Using PET-OMat-S+D3(BJ) in UPET 0.3.1, I searched for the share of N replaced by S at which SiGeN2O (P2_1) has a distance to the site's neighbours of 2.2289 Å, within 0.0300 Å. As for the grid, it covers 0, 8.33, 12.5 and 25 % and nothing in between, since no other settings could be run.

First try: 0 %, which gives 1.7988 Å. With the first run at the end of the range already too low, the search could only move one way. Running 12.5 % gave 2.2980 Å. At 8.33 %, between 0 % and 12.5 %, where the target must lie, the result is 2.2302 Å. That is within tolerance of the target, so the search stops here.

If you want to check the numbers, every run is in the table below, in the order of the steps above.

\begin{tabular}{lr}
\hline
share replaced (\%) & mean distance to neighbours (Å) \\
\hline
0 & 1.7988 \\
12.5 & 2.2980 \\
8.33 & 2.2302 \\
\hline
\end{tabular}